Using PBEsol in the unnamed plane-wave code, we calculate the minimum direct gap of one candidate at a time, looking among 9 crystals that contain silver for one that gives 0.96 eV within 0.06 eV.

Earlier calculations give the shortest interatomic distance for every candidate, as shown in the following table.

```
candidate	structure	shortest distance (Å)
RhAgO2	R-3m	2.027
Ag2S	Cmcm	2.392
CrAgO2	R-3m	1.975
AgCl	rock salt	2.724
AgRhS2O8	C2/m	1.451
CoAgO2	P6_3/mmc	1.904
Cs2AgBiBr6	Fm-3m	2.752
BaAg2GeS4	I-42m	2.224
LuAgSe2	R-3m	2.801
```

Earlier results tell us something helpful about crystals that contain silver: those with a larger shortest interatomic distance mostly have a larger minimum direct gap. We let this guide the search.

1. We start with Cs2AgBiBr6. The calculation gives 2.23 eV.
2. The result is above the target. Following the rule of thumb, we move to a smaller shortest interatomic distance and choose RhAgO2 (2.027 Å), which gives 0.72 eV.
3. A linear estimate from the last two results suggests a shortest interatomic distance of about 2.142 Å. Among the crystals still left, BaAg2GeS4 is nearest, at 2.224 Å. Its result is 0.94 eV.

This is within the tolerance of the target, so this crystal is the one we were looking for.